### A crystal with the wanted basal-plane phonon-limited resistivity at 300 K among crystals of space group P4/mmm

We looked for a crystal with a basal-plane phonon-limited resistivity at 300 K of 16.36 μΩ cm, give or take 0.30 μΩ cm, among 8 crystals of space group P4/mmm. Candidates were calculated one by one with r2SCAN in the unnamed code. Earlier calculations give the Fermi velocity of each candidate, listed below.

```
candidate,mean Fermi velocity (×10⁵ m/s)
TiVB2,6.4
ZrVB2,6.6
NbGaCo2,4.3
CdPt,10.7
HfVB2,6.6
NbMo3,7.4
WMo3,4.9
TiW3,5.9
```

Earlier results for crystals of space group P4/mmm show that those with a higher Fermi velocity mostly have a lower basal-plane phonon-limited resistivity at 300 K. This helps decide which candidate to try next. First up is CdPt. Its basal-plane phonon-limited resistivity at 300 K comes out at 4.54 μΩ cm. Too low. We move to a lower Fermi velocity and try WMo3 (4.9 ×10⁵ m/s), which gives 6.31 μΩ cm. Since that is too low, we pick NbGaCo2, whose Fermi velocity is lower at 4.3 ×10⁵ m/s. Its result is 16.44 μΩ cm. That fits, so the search stops with this crystal.